## Picking a candidate from crystals that contain barium by Debye temperature

The question is which of 9 crystals that contain barium has a Debye temperature of 204 K, within 5 K. We calculate the Debye temperature one candidate at a time with PBEsol in VASP 6.6.1.

Each candidate's mean atomic mass is known beforehand and is listed here.

```
candidate,mean atomic mass (u)
BaLiP (P6_3/mmc),58
Ba2AuP (Heusler),126
Ba2Mg4Bi3As (Cm),107
BaPbO3 (Imma),79
BaAl4 (Fmmm),49
BaHF (half-Heusler),52
BaPbO3 (cubic perovskite),79
BaLa2ZrO6 (P2_1/c),60
Ba3SrS4 (Pm-3m),78
```

Among crystals that contain barium, those with a higher mean atomic mass mostly have a lower Debye temperature, judging by earlier results. That shapes which candidate we try. Our first run is on Ba2Mg4Bi3As, which gives 218 K. Above target, so on to Ba2AuP, where the mean atomic mass is higher (126 u). It gives 201 K. So this is the one, and the search ends here.